## Cu (fcc): determination of the isotropic strain that yields a target volume per atom

The target is a volume per atom of 11.64 Å³ for Cu (fcc), with an accepted deviation of 0.07 Å³. The required isotropic strain is found from a series of PBE calculations in the unnamed code. Calculations can be performed only at -3, -2.5, -2, -1.5, -1, -0.5, 0, +0.5, +1, +1.5, +2, +2.5 and +3 %.

The first run is made at +2 % and gives 12.69 Å³. The next setting is −1 %, since the value so far is too high and a stretched lattice has more volume per atom. The run with −1 % returns 11.60 Å³. The target is thereby met within the tolerance, so no further runs are made. An exact value of 11.64 Å³ is expected at roughly −0.890 %, as estimated by interpolation between runs.